Finding the strain along [100] under uniaxial stress that gives IrWO4 (I4_1md) a prescribed volume per atom

For IrWO4 (I4_1md), the volume per atom depends on the strain along [100] under uniaxial stress. The aim is to find the setting that gives 10.94 Å³ within a tolerance of 0.01 Å³, and PBEsol calculations in VASP are used for this. It is assumed that runs are possible at -1.6, -0.8, 0, +0.8 and +1.6 % and at no other settings.

A first run is made at −0.8 %, and a value of 11.00 Å³ is obtained.

The next setting is fixed by the observation that stretching a crystal usually gives it more volume. As the present value is too high, the run is made at −1.6 %. It gives 10.94 Å³. Since this lies within the tolerance, no further run is needed.